**Selecting by mean nearest-neighbour distance from a set of crystals of space group Pm-3m that contain selenium**

Problem: among 9 crystals of space group Pm-3m that contain selenium, find one with a mean nearest-neighbour distance within 0.0200 Å of 3.2536 Å. Method: PBE, in VASP, calculating one candidate after another. We already know the mean atomic mass of all candidates:

```
candidate,mean atomic mass (u)
Sc4SeN3,37.6
Pb4Te3Se,161.3
SnPb3Se4,132.0
Ge3PbSe4,92.6
Sn4SeS3,81.2
Pb4SeS3,125.5
Sr4Te3Se,101.5
Pb4Se3S,137.2
Ge4SeS3,58.2
```

We can be guided by a trend seen before in crystals of space group Pm-3m that contain selenium: those with a higher mean atomic mass mostly have a larger mean nearest-neighbour distance.

A calculation for SnPb3Se4 comes first and yields 3.0915 Å.

Since the value is too low, we look for a higher mean atomic mass. Pb4Te3Se, at 161.3 u, gives 3.2457 Å.

The result fits the target of 3.2536 Å, so this is the crystal we wanted. In all, the search took two runs.